**A hunt through crystals of space group P-43m for a given mean nearest-neighbour distance**

This search runs through 10 crystals of space group P-43m, one r2SCAN calculation in VASP at a time, until a mean nearest-neighbour distance of 2.331 Å, within 0.030 Å, turns up. For each candidate, the table lists the mean atomic mass, which is known beforehand.

```json
[
  {"candidate": "Mg7CdSi4", "mean atomic mass (u)": 32.91},
  {"candidate": "Mg3Sb2P4", "mean atomic mass (u)": 48.93},
  {"candidate": "TaCu3S4", "mean atomic mass (u)": 62.48},
  {"candidate": "Mg3Cu3Bi4", "mean atomic mass (u)": 109.95},
  {"candidate": "Si4GeC3", "mean atomic mass (u)": 27.63},
  {"candidate": "Nb4Co4Si3Ge", "mean atomic mass (u)": 63.69},
  {"candidate": "Mg3Ni3P4", "mean atomic mass (u)": 37.29},
  {"candidate": "B4P3N", "mean atomic mass (u)": 18.77},
  {"candidate": "GaIn3P4", "mean atomic mass (u)": 67.26},
  {"candidate": "Al3InAs4", "mean atomic mass (u)": 61.93}
]
```

Earlier results for crystals of space group P-43m show that those with a higher mean atomic mass mostly have a larger mean nearest-neighbour distance as well. This trend guides the choice of candidates. The first candidate is Nb4Co4Si3Ge, and its mean nearest-neighbour distance comes out at 2.424 Å. That is too high, so we pick a crystal with a lower mean atomic mass: Al3InAs4, with 61.93 u. It gives 2.486 Å. Against expectation, Al3InAs4 takes the result further from the target. The mean atomic mass clearly does not settle everything, and the search goes on. Since the value lies above the target, we choose Mg3Ni3P4 for its lower mean atomic mass, 37.29 u. Its result is 2.336 Å. With that, the search finds its crystal and ends.